Here we search for the share of In replaced by Ga that gives InSb (zinc blende) a density of 5.808 g/cm³, within 0.005 g/cm³. Each run is a calculation with LDA in VASP. Only the settings 0, 25, 50, 75 and 100 % can be used for the runs, so we have to pick from this list.

Our first run is at 50 %. It gives 5.786 g/cm³.

That is too low, and one run alone does not tell us which way to go, so we make a second run at 25 %. It gives 5.811 g/cm³.

We have hit the target of 5.808 g/cm³ closely enough, so no more runs are needed. In total the search took two runs.

Interpolating between the runs, the value would be exactly 5.808 g/cm³ at about 28.0 %.